At which biaxial strain in the (0001) plane does the volume per atom of WMoS4 (R3m) reach 17.54 Å³, within 0.04 Å³? We answer this with PET-OMat-S+D3(BJ) calculations in UPET 0.3.1. The choice of settings is limited to 0, +1, +2 and +3 %.

At +1 %, the first calculation yields 17.80 Å³. The value so far is too high. Since stretching a crystal usually gives it more volume, the next run uses 0 %. It gives 17.54 Å³. The value is close enough to the target, so the search ends after two runs.